Which biaxial strain in the (001) plane yields a volume per atom of 11.090 Å³ (within 0.009 Å³) for FeNi6Pt (Fm-3m)? We answer with EAM calculations in LAMMPS 22 Jul 2025. Only -1.5, -0.75, 0, +0.75 and +1.5 % are available as settings for the runs.

A first run at -1.5 % returns 10.959 Å³. We know that stretching a crystal usually gives it more volume. With the current value too low, this points to -0.75 %, which yields 11.017 Å³. A linear estimate puts the target at about +0.19 %. The closest available setting is 0 %, which yields 11.069 Å³.

Still short of the target, we step further to +1.5 %, which returns 11.155 Å³. Between 0 % and +1.5 % the value crosses the target, so we pick +0.75 %. The result is 11.115 Å³. The search ends without a match. Settings 0 % and +0.75 % lie next to each other and enclose the target 11.090 Å³, yet both miss the tolerance. We report 0 % as the closest, at 11.069 Å³, and estimate by linear interpolation that the target corresponds to about +0.34 %.